Calculations with MACE-MPA-0 in MACE are used to answer one question: at which share of Sn replaced by Si does SnO2 (Pbcn) reach a lattice parameter b of 5.0646 Å, within 0.0400 Å? Not every setting can be computed. The runs are limited to 0, 25, 50, 75 and 100 %.

The first run, at 25 %, gives 5.6330 Å. Too high. Since one run gives no direction, the next run is at 75 %, and it yields 5.2475 Å. A straight line through the last two runs reaches the target at about 99 %. The nearest available setting is 100 %, which gives 5.0790 Å. The result lies within the tolerance, so no further runs are needed.

Here are all the runs from this text, set out in order. The first row is the first run made.

```json
[
  {"share replaced (%)": 25, "b (Å)": 5.6330},
  {"share replaced (%)": 75, "b (Å)": 5.2475},
  {"share replaced (%)": 100, "b (Å)": 5.0790}
]
```